The aim was to find, among 9 crystals of space group P-3m1, a crystal whose maximum instantaneous d-shell moment equals 2.61 μB to within 0.06 μB. Each candidate was calculated in turn using PBEsol+DMFT in w2dynamics. The geometries were taken from earlier relaxations performed with PBEsol. The DMFT results are for the paramagnetic state at 600 K. Values of maximum lasting d-shell moment for each candidate, taken from earlier calculations, are listed below.

```
candidate   max. lasting moment of a d shell (μB)
Co3Pt2                                        1.2
CaMn2Sb2                                      3.6
Co3Pd2                                        1.2
Co3Ni2                                        0.7
CaMn2P2                                       1.8
Ba2TiMnSe6                                    3.0
FeCoSi                                        2.3
Fe2Si                                         2.3
CaMn2As2                                      2.9
```

Among crystals of space group P-3m1, earlier results show that a larger maximum lasting d-shell moment generally goes with a larger maximum instantaneous d-shell moment. This trend guided the choice of candidates.

The initial candidate was Ba2TiMnSe6, whose maximum instantaneous d-shell moment came out at 3.24 μB.

With the result above the target, the search moved to FeCoSi, whose maximum lasting d-shell moment is smaller at 2.3 μB, and obtained 2.58 μB.

As the value lies within the tolerance, this is the crystal sought, found after two runs.